**Tuning the lattice parameter c of BaSrZr2O6 (P4/mmm) by pressure**

For BaSrZr2O6 (P4/mmm), the pressure is adjusted until the calculated lattice parameter c lies within 0.002 Å of 4.130 Å. All runs use r2SCAN in GPAW. Runs can be performed at 0, 1.5, 3, 4.5 and 6 GPa, and at no other setting.

Starting at 0 GPa, the result is 4.170 Å. Present result: too high. Relevant relation: pressure usually shortens the lattice parameters. Next setting: 3 GPa. Result at 3 GPa: 4.146 Å. Assuming a straight line through the last two results, the target lies near 5.0 GPa. The run is made at the closest available setting, 4.5 GPa, and gives 4.134 Å. The previous step did not go far enough, so the setting is moved on in the same direction, to 6 GPa. This gives 4.123 Å. Between the neighbouring settings 4.5 GPa and 6 GPa the result passes 4.130 Å, yet both results lie outside the tolerance. The best available setting is 4.5 GPa, giving 4.134 Å. A linear estimate puts the target at roughly 5.0 GPa.

Every run from the preceding description appears in the table below, in sequence.

| pressure (GPa) | c (Å) |
|---|---|
| 0 | 4.170 |
| 3 | 4.146 |
| 4.5 | 4.134 |
| 6 | 4.123 |